### Density screening across crystals of space group I4_1/amd

Which of these 13 crystals of space group I4_1/amd reaches a density of 6.19 g/cm³, to within 0.20 g/cm³? Candidates were calculated one by one, SevenNet-l3i5 in SevenNet 0.13.0.

Known beforehand for each candidate is its mean atomic mass:

```
candidate  mean atomic mass (u)
BiNO4                      47.8
YInN2                      57.9
ZnCdO2                     52.4
ZrPbO4                     60.4
ScPO4                      23.3
TaO2                       71.0
V2AlO4                     27.6
GaAuTe2                   130.5
BSbO4                      32.8
Fe2PO5                     27.8
YPO4                       30.6
Ge                         72.6
LaPO4                      39.0
```

Earlier results for crystals of space group I4_1/amd show that those with a higher mean atomic mass mostly have a higher density. That guides the choice here.

1. The first run, for ZnCdO2, gives 7.22 g/cm³.
2. The result is too high. LaPO4, whose mean atomic mass is 39.0 u and so lower, gives 4.62 g/cm³.
3. A straight line through the last two results puts the target at a mean atomic mass of about 47.1 u. The closest remaining candidate is BiNO4 (47.8 u), which gives 6.24 g/cm³.

This crystal meets the target within the tolerance. Total: three runs.